**Finding the pressure that gives AlInCdO4 (R3m) the right mean nearest-neighbour distance**

This search looks for the pressure that brings the mean nearest-neighbour distance of AlInCdO4 (R3m) to 2.00 Å, to within 0.01 Å, using PBE in VASP. Runs are available at 0, 5, 10 and 15 GPa and at no other settings.

The search begins at 0 GPa, where the result is 2.02 Å. So far the result is too high. Physics offers a guide here: pressure usually brings the atoms closer together. Following that hint, the next run uses 10 GPa and yields 1.98 Å.

On a linear estimate, the target lies at about 5.0 GPa. The nearest setting that can be used is 5 GPa, and it gives 2.00 Å. The result sits close enough to the target to count as a hit, and the search finishes after three runs.